To find which of 11 crystals that contain selenium reaches a minimum direct gap of 1.4 eV within 0.1 eV, the minimum direct gap is calculated for one candidate after another with HSE06@PBE in GPAW 26.7.0. Structure relaxation was done separately, with PBEsol, before these calculations.

Known values of mean atomic mass for the candidates:

| candidate | structure | mean atomic mass (u) |
|---|---|---|
| BeCd2SeS2 | Imm2 | 62.82 |
| HgPbSe2 | P3m1 | 141.43 |
| ZnH4SeN2 | P2_1 | 22.05 |
| CaZnSeS | R3m | 54.12 |
| Al4TeSeS2 | Pm | 47.33 |
| ZnSe | wurtzite | 72.18 |
| In2CdSe4 | I-42m | 93.99 |
| CaPbSe2 | R-3m | 101.31 |
| Hf3SnSe8 | P-4 | 107.16 |
| ZnIn4CdSe8 | C2 | 90.63 |
| ZnCd2Se3 | Imm2 | 87.85 |

Among crystals that contain selenium, a higher mean atomic mass mostly goes with a smaller minimum direct gap, according to earlier results. The search uses this.

1. For BeCd2SeS2, the first candidate, the minimum direct gap comes out as 2.6 eV.
2. The value is above the target, so Hf3SnSe8 comes next. Its mean atomic mass, 107.16 u, is higher, and its result is 2.4 eV.
3. Since the value is above the target, a candidate with a higher mean atomic mass follows: HgPbSe2, at 141.43 u. Result: 1.4 eV.

The target value 1.4 eV is met by this crystal, and the search stops.